Candidates: 12 crystals that contain hafnium. Wanted: a formation energy of -2.9768 eV/atom, tolerance 0.1000 eV/atom. The formation energy is computed candidate by candidate with PBEsol in Quantum ESPRESSO 7.5. Table of mean nearest-neighbour distances, one per candidate, from earlier calculations:

| candidate | structure | mean nearest-neighbour distance (Å) |
|---|---|---|
| Ba3Zr2HfO9 | Cmmm | 2.26 |
| ZrHf2SiO8 | Cmmm | 1.92 |
| HfCoNiRu | F-43m | 2.61 |
| Hf2TiSnO8 | I-42m | 1.98 |
| Hf2NbFeO8 | Cmm2 | 2.00 |
| HfCoCu2Se4 | I-42m | 2.38 |
| YHfCu2Si4 | P4mm | 2.54 |
| HfTaW2Mo2 | Imm2 | 2.78 |
| SrHfO3 | cubic perovskite | 2.22 |
| Hf3Ti3Cr2N8 | Immm | 2.09 |
| HfMoO5 | Cm | 1.87 |
| SrZrHfPbO6 | F-43m | 2.23 |

Earlier results for crystals that contain hafnium show a trend. Those with a larger mean nearest-neighbour distance mostly have a higher formation energy. This guides the choice of the next candidate. First: YHfCu2Si4. Result: -0.5093 eV/atom. Too high. So the next pick has a smaller mean nearest-neighbour distance. Hf2NbFeO8, with 2.00 Å, gives -2.8273 eV/atom. A straight line through the last two results puts the target at a mean nearest-neighbour distance of about 1.97 Å. Hf2TiSnO8 comes nearest among those left, at 1.98 Å. It gives -2.9607 eV/atom. The target was -2.9768 eV/atom. This crystal meets it. No further candidates are needed.